# Target mean nearest-neighbour distance for MnFe2Co2Ni7 (Pmmm): search over biaxial strain in the (001) plane

We search for the biaxial strain in the (001) plane that brings the mean nearest-neighbour distance of MnFe2Co2Ni7 (Pmmm) to 2.4630 Å, allowing 0.0020 Å, using PBE in VASP. The available runs cover -3, -2, -1 and 0 % and no other settings.

At 0 %, the first result is 2.4795 Å. The value so far is too high. Since stretching a crystal usually moves its atoms apart, the next run moves to -2 %. It gives 2.4629 Å. The result is close enough to 2.4630 Å, and no further runs are needed. An interpolation between the runs puts the exact value of 2.4630 Å at about -1.99 %.